The aim was to find the biaxial strain in the (0001) plane at which the volume per atom of MoTeS (P-3m1) reached 19.67 Å³, within 0.10 Å³. This was determined by calculations with PBE+D3(BJ) in GPAW 26.7.0. Only the settings -3, -1.5, 0, +1.5 and +3 % were accessible to the calculations.

The first run, at 0 %, gave 20.47 Å³.

The current value was too high, and because stretching a crystal usually gives it more volume, the search turned to the side this implied. At −3 % the result was 19.50 Å³.

With the target enclosed by the runs at −3 % and 0 %, the next calculation was carried out at −1.5 % and yielded 19.98 Å³.

No available setting met the tolerance. The target, 19.67 Å³, fell between the results at −3 % and −1.5 %, and of these −3 % came nearest, giving 19.50 Å³. Linear interpolation between them suggested a setting of about −2.5 %.